**Which share of Ca replaced by Sn gives the target mean nearest-neighbour distance in Ca2Ta2O7 (Fd-3m)**

Aim: find the share of Ca replaced by Sn at which Ca2Ta2O7 (Fd-3m) has a mean nearest-neighbour distance of 2.083 Å, within 0.001 Å. Method: SevenNet-0, run in SevenNet. Calculations are limited to 0, 25, 50, 75 and 100 %.

The first run, at 0 %, gives 2.070 Å. 25 % comes next and gives 2.074 Å. The opening run, made at the end of the range, came out too low, which left only one direction to search.

A straight line through the two latest points meets the target at roughly 81 %. Next is 75 %, the nearest available, giving 2.083 Å. This is close enough, and the search ends.